Which of the crystals that contain cadmium has the wanted Young's modulus

The aim is to find, among 9 crystals that contain cadmium, one with a Young's modulus of 33.7 GPa (tolerance 1.0 GPa). Each candidate is calculated in turn with MACE-MPA-0 in MACE 0.3.16.

Known formation energies from earlier calculations, per candidate:

```
candidate,structure,formation energy (eV/atom)
Cd2Pt,antifluorite,-0.244
In4CdAs4Te,R3m,-0.274
Na4ZnCdFe2As4,I-42m,-0.226
MnCdTe2,P-3m1,-0.217
Cd4Se3S,Pm-3m,-0.488
MgCdSn2O6,Cm,-1.838
MgCdHg2Te3S,Pm,-0.448
Cd2SnO4,Imma,-1.477
Cd3Se2S,P-3m1,-0.489
```

For crystals that contain cadmium, previous results show a trend: higher formation energy, mostly lower Young's modulus. The choice of candidates follows it.

The calculated Young's modulus of MgCdSn2O6, the first candidate, is 71.3 GPa. Since the value is too high, a higher formation energy is needed. Cd3Se2S, with -0.489 eV/atom, gives 71.4 GPa. Cd3Se2S breaks the expected trend, which shows that formation energy does not account for everything. Since the value is too high, a higher formation energy is needed. MnCdTe2, with -0.217 eV/atom, gives 33.2 GPa. That is close enough to 33.7 GPa to be within the tolerance, so this crystal is the one sought.